## Searching gallium-doped crystals that contain nitrogen for a given change in volume per atom

Among 14 gallium-doped crystals that contain nitrogen, I looked for one with a change in volume per atom of -0.4 %, within 0.1 %, calculating one at a time with PET-MAD-S 1.6 in UPET 0.3.1.

From calculations done before, the distance to the site's neighbours of each candidate is as follows:

\begin{tabular}{lrrr}
\hline
candidate & crystal structure & defect & mean distance to neighbours (Å) \\
\hline
Si2GeSn3N8 & Pm & Ga-doped, cell of 28 atoms & 1.9085 \\
BN & wurtzite & Ga-doped, cell of 72 atoms & 1.7971 \\
ZnSiN2 & R3m & Ga-doped, −1.6\% biaxial strain in the (0001) plane, cell of 28 atoms & 1.8405 \\
Li4ZnH3N3 & Imm2 & Ga-doped, cell of 44 atoms & 1.9786 \\
AlN & P6\_3/mmc & Ga-doped, cell of 32 atoms & 2.0175 \\
YSc5N6 & P2/m & Ga-doped, cell of 24 atoms & 2.2299 \\
YSc2InN4 & I4/mmm & Ga-doped, cell of 32 atoms & 2.3120 \\
In2PN & P3m1 & Ga-doped, cell of 36 atoms & 2.1791 \\
ScAlN2 & C2/m & Ga-doped, +1\% biaxial strain in the (001) plane, cell of 32 atoms & 2.1717 \\
Sc6In2CN & Fm-3m & Ga-doped, cell of 40 atoms & 3.1395 \\
Sc3InN4 & C2/m & Ga-doped, cell of 32 atoms & 2.2046 \\
YSc2N3 & Immm & Ga-doped, cell of 30 atoms & 2.3149 \\
Al2PN & R3m & Ga-doped, cell of 52 atoms & 1.9733 \\
Si3Ge3N8 & Pm & Ga-doped, cell of 28 atoms & 1.8686 \\
\hline
\end{tabular}

The guide here was a trend from earlier results for gallium-doped crystals that contain nitrogen, in which a larger distance to the site's neighbours mostly comes with a smaller change in volume per atom.

I started with Ga-doped Sc6In2CN, which gave -0.7 %. Too low, so I picked Ga-doped YSc2N3, whose distance to the site's neighbours of 2.3149 Å is smaller. Its result was -0.5 %. That matches the target of -0.4 %, so the search among the crystals ended here after two runs.